Exercise: at which pressure does the density of TlAuPd2 (P4_2/mmc) reach 15.20 g/cm³, within 0.03 g/cm³? We answer this with calculations using r2SCAN in VASP. The allowed settings are 0, 2, 4 and 6 GPa. We cannot run a calculation at any other setting.

We start at 4 GPa. The result is 15.02 g/cm³.

We have a value that is too low. It is known that pressure raises the density. This points to 6 GPa as the next setting. That run gives 15.20 g/cm³.

This meets the target of 15.20 g/cm³ within the tolerance. The search took two runs.